**Choice of share of Se replaced by S for a target density in PdSe2 (Pa-3)**

Task: find the share of Se replaced by S that brings the density of PdSe2 (Pa-3) to 5.7 g/cm³ (tolerance 0.1 g/cm³). Method: r2SCAN, program: VASP. Runs can be carried out at 0, 37.5, 50, 87.5 and 100 % and at no other setting.

At 37.5 %, the first run yields 6.6 g/cm³.

Too high, direction unknown. Second run at 50 %: 6.4 g/cm³.

The last step went the right way but not far enough, so the next run is at 87.5 %, further on. It gives 5.7 g/cm³.

This meets the target 5.7 g/cm³ within the tolerance. The search ends, having taken three runs.

The table below collects every run described so far, in the sequence in which they were performed.

| share replaced (%) | density (g/cm³) |
|---|---|
| 37.5 | 6.6 |
| 50 | 6.4 |
| 87.5 | 5.7 |